Target: a minimum direct gap of 1.594 eV, within 0.100 eV, from a pool of 13 crystals that contain oxygen. Each run covers one candidate, using LDA in CP2K.

Known values of the formation energy, taken from earlier calculations, are given for all candidates in the table.

| candidate | structure | formation energy (eV/atom) |
|---|---|---|
| Y2O3 | R-3c | −3.8889 |
| Al2GaInO6 | P-6m2 | −2.2849 |
| GaInO3 | R32 | −1.9277 |
| ZrO2 | P4_2/nmc | −3.8237 |
| GaInCu2O4 | C2/m | −1.3887 |
| MgZnO2 | Pmc2_1 | −2.1909 |
| Bi2SeO2 | I4/mmm | −0.9777 |
| Ca5S4O | I4/mmm | −2.4354 |
| InGaZnO4 | Imma | −1.8646 |
| SiGeO4 | Cmmm | −2.5061 |
| ZrO2 | Pnma | −3.5380 |
| CaZn2CdO4 | P3m1 | −1.7921 |
| Ge2N2O | Cmc2_1 | −0.9035 |

Earlier results for crystals that contain oxygen show that those with a higher formation energy mostly have a smaller minimum direct gap. This guides the choice of candidates. We start with MgZnO2, which gives 1.946 eV. Too high. Moving to a higher formation energy, we try GaInO3 (−1.9277 eV/atom) and get 1.828 eV. A linear estimate based on the last two results gives a formation energy of about −1.4058 eV/atom. Of the remaining crystals, GaInCu2O4 is closest at −1.3887 eV/atom, and its result is 0.667 eV. The linear estimate from the last two results is a formation energy of about −1.8191 eV/atom. CaZn2CdO4, with −1.7921 eV/atom, is nearest among those left and gives 0.780 eV. Since the result falls short, the next pick has a lower formation energy: InGaZnO4 at −1.8646 eV/atom, yielding 1.653 eV. This crystal is the one sought, so the search ends after five runs.